# Searching among crystals that contain indium for a target formation energy

Which of 12 crystals that contain indium has a formation energy of -0.4193 eV/atom, within 0.0700 eV/atom? To answer this, the formation energy was calculated one candidate at a time using SevenNet-0 in SevenNet.

For each of the candidates, the mean nearest-neighbour distance had already been calculated previously, and the values are listed below.

| candidate | structure | mean nearest-neighbour distance (Å) |
|---|---|---|
| In3AsO6 | R3 | 2.100 |
| Ga3InGe2S8 | C222 | 2.420 |
| In2GeSnO6 | R3 | 2.036 |
| In2SbAs | P-4m2 | 2.748 |
| GaIn2P3 | Cc | 2.449 |
| InCo4P | P-6m2 | 2.366 |
| TiIn | Pmma | 2.952 |
| In2CO | P3m1 | 2.198 |
| NbInO4 | Cmmm | 2.035 |
| NaInS | P4/mmm | 2.708 |
| In2NiCuAg4 | Pmm2 | 2.818 |
| GaIn3O6 | R3 | 2.078 |

Earlier results for crystals that contain indium show that those with a larger mean nearest-neighbour distance mostly also have a higher formation energy, and this trend was used to guide the choice of candidates.

1. I started with In2NiCuAg4, and its formation energy comes out as 0.0089 eV/atom.
2. Since the result is too high, I chose a crystal with a smaller mean nearest-neighbour distance next, namely NaInS (2.708 Å), and it gives -0.5058 eV/atom.
3. Drawing a straight line through the last two results, the target would be reached at a mean nearest-neighbour distance of about 2.726 Å, so the nearest remaining candidate, In2SbAs (2.748 Å), was calculated next and gives -0.1635 eV/atom.

Because none of the untried candidates has a mean nearest-neighbour distance between 2.708 Å and 2.748 Å, which is where the results and the search rule place the wanted crystal, we stopped after three runs. The closest value belonged to NaInS, namely -0.5058 eV/atom.